This section determines the biaxial strain in the (0001) plane at which Hf2SeS3 (P3m1) attains a band gap of 0.78 eV, within 0.04 eV, using r2SCAN+rVV10 calculations carried out in VASP. Geometries were taken from an earlier relaxation with PBE+D3(BJ). Calculations are available at -3, -1.5, 0, +1.5 and +3 % and at no other settings.

At -3 %, the starting point, the result is 0.26 eV. The first run was placed at one end of the range of settings, and its result came out too low. Only settings on one side are left to try, so the search moves to -1.5 %, which gives 0.54 eV. Fitting a straight line to the last two runs gives an estimate of about -0.2 % for the target. With 0 % as the nearest available setting, the result is 0.80 eV. With this result inside the tolerance, the search stops here, having taken three runs.